**Selecting from crystals of space group P-3m1 by volume per atom**

Our target is a volume per atom of 34.165 Å³, with a tolerance of 0.800 Å³, somewhere among 12 crystals of space group P-3m1. We calculate the candidates one by one with r2SCAN+D4 in VASP.

The following table gives the known mean atomic mass of each candidate.

| candidate | mean atomic mass (u) |
|---|---|
| BiSe | 144 |
| CdH2O2 | 29 |
| Pr2O3 | 66 |
| MgH2O2 | 12 |
| Ga2TeSe | 87 |
| MgZn2Au3 | 124 |
| CaMg2As2 | 48 |
| Cd3H4O5 | 35 |
| Lu2SO2 | 83 |
| Pr2SO2 | 69 |
| Bi2Te | 182 |
| SrMg2As2 | 57 |

The search is guided by a trend seen in earlier results for crystals of space group P-3m1. Those with a higher mean atomic mass mostly also have a larger volume per atom. For the first candidate, CaMg2As2, the calculation gives 23.066 Å³. That is too low, so the next candidate has a higher mean atomic mass: MgZn2Au3, with 124 u. It gives 16.078 Å³. Here the rule of thumb fails: the result for MgZn2Au3 lies further from the target. The mean atomic mass is only part of the picture, and the search continues. Since the value is too low, we pick Bi2Te, whose mean atomic mass is higher at 182 u. The calculation gives 34.658 Å³. This is the crystal the search was looking for.